Candidates: 11 films that contain oxygen. Target: an ionisation energy of 6.918 eV, within 0.070 eV. Method rev-vdW-DF2, code VASP 6.6.1, one candidate per run. All calculations start from structures previously relaxed with r2SCAN.

From earlier calculations, the band gap values are as follows.

| candidate | crystal structure | film | band gap (eV) |
|---|---|---|---|
| SnSiO4(010) | Cmmm | 6.4 Å | 1.7 |
| SiGeO4(001) | P2_1/c | 9.4 Å | 2.7 |
| GeSnO4(010) | Cmmm | 10.0 Å | 1.0 |
| CdGeO3(11-20) | R-3c | 5.3 Å | 1.2 |
| ZnCdO2(11-20) | P3m1 | 10.1 Å | 0.6 |
| Ta2O5(010) | Pmmn | 13.0 Å | 1.0 |
| ZrHfO4(010) | Pc | 5.2 Å | 3.9 |
| Ga2O3(0001) | R-3c | 9.0 Å | 2.8 |
| CaMoO4(001) | I4_1/a | 8.5 Å | 3.4 |
| Sc2O3(100) | C2/m | 22.5 Å | 3.8 |
| Zn3SO2(110) | Cmc2_1 | 15.3 Å | 1.6 |

In earlier results for films that contain oxygen, the ionisation energy is mostly higher when the band gap is larger. This is used to choose the next candidate. The search starts with Ta2O5(010), which gives 5.802 eV. The value is below the target, so Ga2O3(0001) comes next. Its band gap, 2.8 eV, is larger, and its result is 6.960 eV. The target value 6.918 eV is met by this crystal, and the search stops.